### Searching films with (100) faces for a crystal with a given band gap

Target: a band gap of 1.98 eV, within 0.08 eV, among 10 films with (100) faces. Each candidate is calculated with r2SCAN+D4 in the unnamed code, one after the other. Values of the mean nearest-neighbour distance, known from earlier calculations, are available for every candidate:

```
candidate        crystal structure    film  mean nearest-neighbour distance (Å)
Ba2Sr2P2O(100)              I4/mmm   7.2 Å                                2.760
Ga2AgAsSe2(100)              I-4m2   6.0 Å                                2.441
Sr2As(100)                  I4/mmm  11.9 Å                                3.181
Th2Ga(100)                  I4/mcm  11.2 Å                                3.054
LaBiTeO2(100)                 I4mm   8.1 Å                                2.382
Ba2Cu2O3(100)                 C2/m   6.5 Å                                1.970
InAg2BS4(100)                  I-4  13.9 Å                                2.131
ZnHgSe2(100)                Pna2_1  14.3 Å                                2.465
Ag2S3(100)                    Fdd2   9.0 Å                                2.245
Al2BN3(100)                 Cmc2_1  13.4 Å                                1.684
```

In films with (100) faces, the band gap is mostly smaller when the mean nearest-neighbour distance is larger, as earlier results show. The search uses this trend to pick candidates.

1. First calculated is Ag2S3(100). Its band gap comes out as 1.01 eV.
2. The result lies below the target. Next is Ba2Cu2O3(100), whose mean nearest-neighbour distance of 1.970 Å is smaller, and the calculation gives 2.03 eV.

With this value inside the tolerance, the crystal is the one sought, and the workflow finishes after two runs.